At which share of Mn replaced by W does the density of states near the Fermi level of Mn2CoNi (Pmmm) reach 1.47 states/eV per atom, within 0.04 states/eV per atom? This was determined by PBEsol calculations in CP2K. The crystal structures used here had previously been relaxed with LDA. Calculations are available only at 0, 50, 75 and 100 %.

The value obtained at 100 %, the starting point, is 0.74 states/eV per atom. The value from the first run, taken at an end of the range, was too low. Since the search cannot go further in that direction, it proceeds to 50 %, where the value is 1.10 states/eV per atom. Since the last change was in the correct direction but insufficient, 0 % is tried next and yields 1.49 states/eV per atom. As this lies within the tolerance around the target value, 1.47 states/eV per atom, the search stops here after three runs. An interpolation between the runs places the exact target of 1.47 states/eV per atom near 2.6 %.